### Tuning the in-plane stress of TaIrSi2 (Pmn2_1) through the biaxial strain in the (001) plane

The task is to find the biaxial strain in the (001) plane at which TaIrSi2 (Pmn2_1) has an in-plane stress of -10.204 GPa. A deviation of 1.000 GPa is allowed. Each run uses PET-OMat-S in UPET. The runs are limited to -3, -1.5, +1.5 and +3 %.

A first run at +1.5 % gives 4.611 GPa. The result so far is too high. We know that more stretching needs more tensile stress. So the next run uses -1.5 %. It gives -5.262 GPa.

The last two runs give a linear estimate of about -3.0 %. The nearest available setting is -3 %. There we get -10.660 GPa. The value lies within the tolerance. We stop after three runs.